We want the biaxial strain in the (0001) plane that brings the density of Ge (R-3) to 5.25 g/cm³, to within 0.01 g/cm³. Calculations with GFN1-xTB in tblite are used to find it. Only the settings 0, +1, +2 and +3 % can be used for runs.

A first run at 0 % yields 5.38 g/cm³.
The current value is too high. Since stretching a crystal usually lowers its density, the next setting has to lie on the side that corrects this, which is +2 %. It gives 5.25 g/cm³.
The result is within the tolerance, which ends the search.